At which biaxial strain in the (010) plane does the volume per atom of Te2H3C4NO (P-1) come to 14.974 Å³, within 0.040 Å³? This was determined from rVV10 calculations in the unnamed plane-wave code. Only the settings -2, -1, 0, +1 and +2 % are accessible in the present set of runs.

A first calculation at −2 % results in 14.242 Å³. At this stage the result was too low. It is known that stretching a crystal usually gives it more volume, so 0 % was chosen next, giving 14.639 Å³. Linear estimation from the last two results places the target near +1.7 %, so we ran +2 %, which yields 14.971 Å³. Since this result is within the tolerance, no further runs were needed. In total, the search took three runs.